### The pressure at which GeSnSb4Te8 (R-3m) reaches the wanted density

The question was which pressure brings the density of GeSnSb4Te8 (R-3m) to 6.55 g/cm³, give or take 0.03 g/cm³. I answered it with rev-vdW-DF2 runs in VASP. We can only run it at 0, 1.5, 3 and 4.5 GPa.

First I tried 0 GPa. The result was 6.32 g/cm³. We are too low at this point. It is known that pressure raises the density. That points to 1.5 GPa, which gives 6.56 g/cm³. This lies within the tolerance of the target. The search took two runs.